A search over pressure for the wanted density of states near the Fermi level of Rh (fcc)

Here is the question. At which pressure does the density of states near the Fermi level of Rh (fcc) reach 1.20 states/eV per atom, within 0.01 states/eV per atom? We answer it with WC calculations in FLEUR. One point on the geometry. The structures come from an earlier relaxation with PBEsol. Nothing between the listed points is computed. The available settings are 0, 4, 8 and 12 GPa.

First try: 0 GPa. That gives 1.26 states/eV per atom.

With the extreme setting yielding an excessive value in the first run, the remaining candidates all lie on a single side. The subsequent calculation at 4 GPa returns 1.23 states/eV per atom.

From a straight line through the last two runs, the target sits at roughly 8.0 GPa. Running at 8 GPa, the closest option, gives 1.20 states/eV per atom.

This is close enough. The run at 8 GPa gives 1.20 states/eV per atom. The search needed three runs.

Every run described above is in the next table. The rows follow the order of the runs.

```
pressure (GPa),DOS within 0.2 eV of the Fermi level (states/eV per atom)
0,1.26
4,1.23
8,1.20
```